The task is to find the biaxial strain in the (100) plane at which Ti2TaWSi4 (Pmm2) has an in-plane stress of 1.6 GPa, to within 0.3 GPa. The answer is sought through PET-OMat-S calculations in UPET 0.3.1. Runs can be performed only at -2, -1, +1 and +2 %.

Starting at -2 %, one obtains -2.3 GPa. Given that more stretching needs more tensile stress, a value that is too low points towards +1 %. The run at that setting gives 1.6 GPa. This falls within the tolerance of the target, so the search ends.